Finding the biaxial strain in the (001) plane that gives AlCo (CsCl type) a chosen strain normal to the plane

Using r2SCAN in the unnamed code, we search for the biaxial strain in the (001) plane at which the strain normal to the plane of AlCo (CsCl type) equals −0.98 %, give or take 0.10 %. Since calculations could be done at -1.6, -0.8, +0.8 and +1.6 % only, the question must be answered among these values.

A first calculation at +0.8 % yields −0.54 %.

With the value too high, the relevant fact is that a crystal that is stretched in a plane usually gets thinner across it. Accordingly the next run uses +1.6 %, giving −1.04 %.

This lies within the tolerance, so −0.98 % counts as reached after two runs in total.

If we interpolate between the runs, we find that precisely −0.98 % corresponds to about +1.504 %.